The task here is to find the share of Se replaced by S at which the formation energy of Ti2TeSe3 (P3m1) comes to -0.9406 eV/atom, within 0.0100 eV/atom. We answer it by calculation with LDA in SIESTA 5.4.2. We are restricted to the settings 0, 33.3, 66.7 and 100 %, since these are the only ones for which calculations can be run.

We begin at 33.3 % and obtain -1.0254 eV/atom. The result falls short of the target. One run cannot show the direction, so we try 66.7 % as well and obtain -1.1297 eV/atom. A straight line through the last two runs reaches the target at about 6 %. The nearest setting available is 0 %, which gives -0.9418 eV/atom. The target of -0.9406 eV/atom is thus met within the tolerance, and the search ends.